The question here is which biaxial strain in the (100) plane gives Si3GeO8 (C2/m) a minimum direct gap of 3.57 eV, within 0.03 eV. We calculate the minimum direct gap with PBE, using CP2K. For the geometry, we rely on a prior relaxation with PBEsol. We can only run the calculations at -1, 0, +1 and +2 %.

The first run, at 0 %, gives 3.73 eV. This is too high, and one run does not show which way to move, so we make a second run at +1 %. It gives 3.55 eV.

Since the value is within the tolerance, the search ends. Interpolation between the runs places the exact value of 3.57 eV at about +0.89 %.